We look for a crystal among 13 crystals of space group C2/c whose formation energy is -2.8500 eV/atom, to within 0.0500 eV/atom. Each candidate is calculated in turn, using r2SCAN in the unnamed plane-wave code. Each candidate's mean atomic mass is already known. The table below shows these values.

```
candidate  mean atomic mass (u)
Sr3Si2Sb4                  89.6
FeSO4F                     24.4
ScAsS2                     46.0
Ga2GeO5                    36.5
BaN2                       55.1
ScPS2                      35.0
BaTiS4                     52.2
ScBiS2                     79.5
CaZnSi2O6                  25.8
Sc3GaN4                    32.6
ScAlGaN3                   30.6
Sr2ZnPd2                   90.7
ScSbS2                     57.7
```

Earlier results indicate a rule for crystals of space group C2/c. Those with a higher mean atomic mass mostly show a higher formation energy. The search relies on this rule.

The first candidate is ScBiS2. Its formation energy comes out as -1.4461 eV/atom.

The result exceeds the target. So we choose CaZnSi2O6, whose mean atomic mass is lower at 25.8 u. Its result is -2.8736 eV/atom.

This crystal meets the requirement. The search ends after two runs.